Here we look for a crystal with a formation energy of -0.839 eV/atom, within 0.080 eV/atom, among 14 crystals of space group P4mm. One candidate at a time is calculated with MACE-MPA-0 using MACE.

Since the mean nearest-neighbour distance of each candidate was calculated earlier, we can list it right away:

```
candidate    mean nearest-neighbour distance (Å)
InBiO2                                    2.2972
LaYCu2Te2O2                               2.4869
KNbSO2                                    2.2313
Hf2Ge2TeO                                 2.6189
ZrTaNbRu3                                 2.7355
HfRuPb2O6                                 2.1403
Al2CuPt                                   2.5616
Al3NiRhRu                                 2.5490
HfTiPb2O6                                 2.0633
TiFeNiRe                                  2.5188
Fe2Ni3Pt3                                 2.5679
In4Ni3Sn                                  2.7921
TaSbP2O10                                 1.7560
Ta4AsBr                                   2.8067
```

For crystals of space group P4mm, earlier results show a common pattern: when the mean nearest-neighbour distance is larger, the formation energy is mostly higher as well. Let's use that to pick candidates.

The first candidate is TaSbP2O10, and its formation energy comes out as -1.653 eV/atom.

This is too low, so a crystal with a larger mean nearest-neighbour distance is taken next: HfTiPb2O6, with 2.0633 Å. It gives -2.596 eV/atom.

The result for HfTiPb2O6 moved away from the target, against the rule of thumb. So mean nearest-neighbour distance is not all that counts, and the search continues. Because the result is too low, we choose ZrTaNbRu3, whose mean nearest-neighbour distance of 2.7355 Å is larger. Its result is -0.379 eV/atom.

A straight line through the last two results puts the target at a mean nearest-neighbour distance of about 2.5960 Å. Among the crystals left, Hf2Ge2TeO comes nearest (2.6189 Å), and it gives -0.915 eV/atom.

Here we have found the crystal we wanted, after four runs.